This search asks which of 8 crystals of three elements has a Fermi velocity of 9.9 ×10⁵ m/s to within 0.2 ×10⁵ m/s. Candidates are calculated one by one with vdW-DF, using SIESTA. All calculations start from structures relaxed with r2SCAN.

Each candidate's mean atomic mass is available in advance, as listed below.

```json
[
  {"candidate": "TaSiC2", "structure": "Pmm2", "mean atomic mass (u)": 58.3},
  {"candidate": "MgCuSn", "structure": "half-Heusler", "mean atomic mass (u)": 68.9},
  {"candidate": "MgAgSn", "structure": "half-Heusler", "mean atomic mass (u)": 83.6},
  {"candidate": "TiVC2", "structure": "R-3m", "mean atomic mass (u)": 30.7},
  {"candidate": "SiSnC2", "structure": "Pmm2", "mean atomic mass (u)": 42.7},
  {"candidate": "HfSiC2", "structure": "Pmm2", "mean atomic mass (u)": 57.6},
  {"candidate": "GeSiC2", "structure": "Pmm2", "mean atomic mass (u)": 31.2},
  {"candidate": "TiSiC2", "structure": "Pmm2", "mean atomic mass (u)": 25.0}
]
```

The choice is guided by a trend seen in earlier results for crystals of three elements: a higher mean atomic mass mostly means a higher Fermi velocity.

1. For SiSnC2, the first candidate, the Fermi velocity is 6.2 ×10⁵ m/s.
2. We need a higher value, so we choose MgAgSn with its higher mean atomic mass of 83.6 u. It gives 9.8 ×10⁵ m/s.

So this is the crystal that matches the target of 9.9 ×10⁵ m/s, and the search ends.